Screening crystals of four elements by minimum direct gap

Which of the 14 crystals of four elements reaches a minimum direct gap of 2.749 eV, within 0.200 eV, follows from calculations with HSE06 in VASP 6.6.1, run for one candidate at a time. The calculations use crystal structures relaxed beforehand with another method, PBE. For every candidate, the mean atomic mass is already known and appears in the table.

| candidate | structure | mean atomic mass (u) |
|---|---|---|
| ZnHgTeS | R3m | 106.41 |
| ZnHg2Te2Se | I-4m2 | 133.46 |
| Y2ScNbO7 | Cm | 38.88 |
| ScPb2AsO6 | Fm-3m | 63.03 |
| SrBiBrO2 | Cmcm | 81.70 |
| Al2Au2TeSe3 | C2 | 101.55 |
| YScAlN3 | P3m1 | 33.81 |
| Li2SnTeO6 | R3 | 35.62 |
| PbBiClO2 | Cmcm | 96.73 |
| SnPbBi2O6 | R-3 | 83.99 |
| Ge4PbTe3Se2 | I4mm | 103.85 |
| TiPbSO2 | P4/mmm | 63.83 |
| HfSiGeO6 | P2 | 41.69 |
| Al2GaIn2Sb5 | Imm2 | 96.21 |

Among crystals of four elements, a higher mean atomic mass mostly goes with a smaller minimum direct gap, according to earlier results. The search uses this to choose candidates.

1. TiPbSO2 comes first and gives 0.919 eV.
2. The result falls short of the target. The search moves to a lower mean atomic mass and takes YScAlN3 (33.81 u), which gives 2.649 eV.

The crystal therefore fits the target, which ends the search.